For TiS (NiAs type), the question was at which strain along [11-20] under uniaxial stress its mean nearest-neighbour distance would equal 2.475 Å, to within 0.001 Å. Runs with SevenNet-0 in SevenNet 0.13.0 were made to answer it. Only the settings -1.5, 0, +1.5 and +3 % were available for the runs.

Starting at +3 %, the first result was 2.486 Å. At this stage the result was too high. It is known that stretching a crystal usually moves its atoms apart, so the search moved to 0 %. There the value was 2.481 Å. Since the last step had not gone far enough, the search continued in the same direction to -1.5 %, which gave 2.475 Å. Since this fell within the tolerance, the search stopped after three runs.